We seek, among 11 crystals of four elements, a crystal with a bulk modulus of 136 GPa to within 6 GPa. Each candidate is calculated in turn with PET-OMat-S+D3(BJ), using UPET.

The table below gives the volume per atom of every candidate, taken from earlier calculations.

```
candidate     structure  volume per atom (Å³)
YScInN3            P3m1                  12.7
YInTe2Cl2            Pc                  33.2
Co2SbAsS2          P2_1                  15.0
CsRbPb2Cl6       Pmn2_1                  32.1
Mg4Zn4Te5Se3         Pm                  28.1
Al4Sb2AsP         P-42m                  25.1
AlGa3Bi2Sb2          C2                  30.5
Cs2Ca2Br5Cl      I4/mmm                  35.9
Bi4AsTe4Br         C2/m                  32.0
YAlInN3            C2/m                  11.7
Al3GaIn2N6           Cm                  12.2
```

Earlier results for crystals of four elements show that those with a larger volume per atom mostly have a lower bulk modulus. This guides the choice among the candidates. We begin with CsRbPb2Cl6, for which the calculation gives 18 GPa. Since the result falls short of the target, we turn to a smaller volume per atom and take YScInN3, with 12.7 Å³, which gives 176 GPa. On a linear estimate from the last two results, the target corresponds to a volume per atom of roughly 17.6 Å³. The closest remaining candidate is Co2SbAsS2, at 15.0 Å³, which yields 139 GPa. This meets the target 136 GPa within the tolerance, and the search among the crystals concludes after three runs.